## Thickness of a film with (110) faces as a control on the minimum direct gap of CdTe (zinc blende)

For CdTe (zinc blende), the question is which thickness of a film with (110) faces yields a minimum direct gap of 1.25 eV within 0.05 eV. Calculations with PBEsol+D3, carried out in SIESTA, provide the answer. Calculations are available only at the following settings: 4.6, 9.2, 13.8 and 18.4 Å.

The first run, at 4.6 Å, gives 2.19 eV. Starting from an end setting, the search obtained a value above the target, so only settings on the opposite side remain under consideration. Of these, 13.8 Å is taken next and gives 1.38 eV.

That moved toward the target without reaching it. Continuing in the same direction to 18.4 Å gives 1.25 eV. With the result now inside the tolerance, the search ends. It required three runs in all.